A crystal with the wanted mean nearest-neighbour distance among crystals of space group Pmm2 that contain phosphorus

Here is how I searched 11 crystals of space group Pmm2 that contain phosphorus for a mean nearest-neighbour distance of 2.4484 Å, within 0.0100 Å. The runs used PBEsol in VASP, one candidate at a time.

For guidance I used the mean atomic mass, which is known for all of them:

| candidate | mean atomic mass (u) |
|---|---|
| TaNb3AsP3 | 78.44 |
| TaNb3P4 | 72.95 |
| Ga2In2SbAs2P | 83.96 |
| TaNb3Bi2P2 | 117.45 |
| Co2Ni2AsP3 | 50.39 |
| In4SbAs2P | 95.23 |
| Ag3P | 88.65 |
| AlGaIn2As2P2 | 67.27 |
| InBAsP | 57.88 |
| Ga2In2SbP3 | 72.97 |
| AlIn5As4P2 | 80.23 |

Earlier results for crystals of space group Pmm2 that contain phosphorus show that those with a higher mean atomic mass mostly have a larger mean nearest-neighbour distance. I used that to pick the next candidate.

I started with Ga2In2SbAs2P, which gave 2.5033 Å. The result was above the target. So I went to a lower mean atomic mass and chose TaNb3AsP3 (78.44 u). That gave 2.5252 Å. The rule of thumb failed for TaNb3AsP3. Its result moved away from the target, so mean atomic mass doesn't decide everything. The search went on. As the result is too high, TaNb3P4 was taken next because of its lower mean atomic mass, 72.95 u, and it gives 2.4828 Å. A straight line through the last two results puts the target at a mean atomic mass of about 68.50 u. Of those left, AlGaIn2As2P2 comes nearest, at 67.27 u. It gave 2.4505 Å. That matches 2.4484 Å within the tolerance. This is the one. It took four runs.